Locating the biaxial strain in the (010) plane at which TaNO (P2_1/c) reached the desired minimum direct gap

We sought the biaxial strain in the (010) plane at which TaNO (P2_1/c) had a minimum direct gap of 1.964 eV, within 0.010 eV, and answered the question with PBE in GPAW 26.7.0. The crystal structures had been relaxed beforehand with LDA. No settings other than -0.8, 0, +0.8 and +1.6 % could be used for the runs.

The search began at 0 %, where the value came out at 2.094 eV. As the result lay above the target and the direction was not yet known, a second run was made at +1.6 %. This gave 2.206 eV. The value had moved away from the target, so the next run went the other way, to -0.8 %, and gave 1.967 eV. This lay within the tolerance of the target, and the search ended there after three runs.